Which of these 9 crystals that contain magnesium has an elastic constant C33 of 66.09 GPa, to within 9.00 GPa? We work through them one at a time with r2SCAN in the unnamed plane-wave code.

Earlier calculations give the formation energy for each candidate, as listed below.

| candidate | formation energy (eV/atom) |
|---|---|
| MgTiO3 (R-3) | -3.244 |
| MgZnHgTe3 (P3m1) | -0.584 |
| Mg2SiSnO6 (R3) | -2.598 |
| Ca3MgO4 (P4/mmm) | -3.068 |
| MgSiN2 (P3m1) | -0.995 |
| SrMg2Si2 (P-3m1) | -0.098 |
| MgSnN2 (P3m1) | -0.371 |
| MgGeN2 (P3m1) | -0.503 |
| Mg3Sb2 (P-3m1) | -0.494 |

A useful guide for crystals that contain magnesium: in earlier results, a higher formation energy mostly came with a lower elastic constant C33. We choose candidates with this in mind.

For MgTiO3, the first candidate, the elastic constant C33 is 283.14 GPa. Above target, so we go to MgZnHgTe3, whose formation energy is higher at -0.584 eV/atom. Result: 71.94 GPa. That meets the target of 66.09 GPa within the tolerance, and the search stops here.